Here I looked for the biaxial strain in the (111) plane that gives AlRu (CsCl type) a density of 8.159 g/cm³, allowing a deviation of 0.020 g/cm³. All runs used AM05 in Quantum ESPRESSO 7.5. One thing to be aware of is that the setting cannot be varied freely. Runs are possible at -1.5, -0.75, 0, +0.75 and +1.5 % and at no other values.

At 0 %, the starting point, the result is 8.088 g/cm³.

The current result is too low, and stretching a crystal usually lowers its density. Putting those two together, the next setting to try was -0.75 %. It gave 8.171 g/cm³. This is close enough to the target of 8.159 g/cm³, and the search ends after two runs.